The goal is to find the biaxial strain in the (0001) plane at which the minimum direct gap of Zn3TeSeS (P3m1) comes to 0.299 eV, give or take 0.005 eV. The tool for this is PBE, run in GPAW 26.7.0. Runs were possible at a fixed set of values, namely -1.5, -0.75, 0, +0.75 and +1.5 %.

A first run at +0.75 % returns 0.376 eV. So far the value is too high. To learn which way to move, we also run at −0.75 %. That gives 0.329 eV. The last two runs define a straight line. It hits the target at roughly −1.71 %. At −1.5 %, the nearest setting, the value is 0.299 eV. It lies within the tolerance of the target. No further run is needed.